### Finding the biaxial strain in the (11-20) plane that gives BP (wurtzite) a chosen minimum direct gap

For BP (wurtzite), the task is to find the biaxial strain in the (11-20) plane at which the minimum direct gap equals 2.36 eV to within 0.02 eV. The runs below are PBEsol calculations done in ABINIT. The runs can only be made at the following settings: 0, +0.8, +1.6 and +2.4 %.

We start at 0 %. This gives 2.68 eV. The first run used a setting at one end of the range, and its value came out too high. Only settings on one side remain, so the next run uses +0.8 %. It gives 2.60 eV. The direction is right and the step too small. The next run, at +1.6 %, gives 2.49 eV. Following a straight line through the last two points, the target should lie near +2.55 %. So the next run is at +2.4 %, the closest setting, and gives 2.37 eV. That is close enough to 2.36 eV, and no further runs are needed.

The runs discussed above are gathered in the following table, listed in the order they were carried out.

```json
[
  {"strain (%)": 0, "minimum direct gap (eV)": 2.68},
  {"strain (%)": 0.8, "minimum direct gap (eV)": 2.60},
  {"strain (%)": 1.6, "minimum direct gap (eV)": 2.49},
  {"strain (%)": 2.4, "minimum direct gap (eV)": 2.37}
]
```